Goal of this workflow: among 9 crystals that contain carbon, find one whose bulk modulus is within 6 GPa of 222 GPa. The candidates are calculated one at a time in UPET 0.3.1 at the PET-OMAD-S level.

For reference, the candidates and their formation energies from earlier calculations are:

| candidate | structure | formation energy (eV/atom) |
|---|---|---|
| Si3Pb2C5 | R3m | 0.68 |
| BaAl2C2 | P-3m1 | 0.01 |
| HfNbC2 | P4/nmm | -0.84 |
| Ti3GaC2 | P6_3/mmc | -0.89 |
| HfTi5CN5 | P3m1 | -1.79 |
| SiSn8C | Imm2 | 0.36 |
| Zr8C7N | Fm-3m | -1.10 |
| Ti2VC3 | I4/mmm | -0.81 |
| ZrSi7C8 | Pm | -0.14 |

Previous results for crystals that contain carbon show bulk modulus mostly decreasing as formation energy increases, so the candidates are chosen with that in mind.

First up is BaAl2C2. The calculation gives a bulk modulus of 104 GPa. The result is below the target. Next is Zr8C7N, whose formation energy is lower at -1.10 eV/atom, and it comes out at 221 GPa. This is the crystal we were looking for, and the search ends here.